Which of 11 films with (100) faces that contain phosphorus has a work function of 2.90 eV, within 0.06 eV? The work function is calculated with PBEsol in GPAW 26.7.0, one candidate at a time. The candidates and their mean nearest-neighbour distances, known from earlier runs:

| candidate | crystal structure | film | mean nearest-neighbour distance (Å) |
|---|---|---|---|
| MnP(100) | Pnma | 5.1 Å | 2.2791 |
| Ru3SbP2(100) | – | 8 Å, Sb at the surface | 2.3782 |
| Mo2AsP(100) | Pmn2_1 | 4.9 Å | 2.4176 |
| NiSi2P3(100) | Imm2 | 10.5 Å | 2.2173 |
| InB2P3(100) | Imm2 | 5.1 Å | 2.0436 |
| Al2BAsP2(100) | I-4m2 | 7.3 Å | 2.1846 |
| Ta3BiAs2P3(100) | – | 12 Å, Bi at the surface | 2.5676 |
| CsMnP(100) | P4/nmm | 3.8 Å | 2.5953 |
| SrPd2P2(100) | I4/mmm | 8.4 Å | 2.4761 |
| RuP(100) | – | 8 Å, P at the surface | 2.3150 |
| ZrVP(100) | Pnma | 6.6 Å | 2.4727 |

In earlier results for films with (100) faces that contain phosphorus, a smaller work function was mostly found together with a larger mean nearest-neighbour distance. This steers the choice. Began with Ta3BiAs2P3(100) and got 4.49 eV. The value is too high, so the next pick has a larger mean nearest-neighbour distance. CsMnP(100), with 2.5953 Å, gives 2.92 eV. This crystal meets the target of 2.90 eV. Search ended after two runs.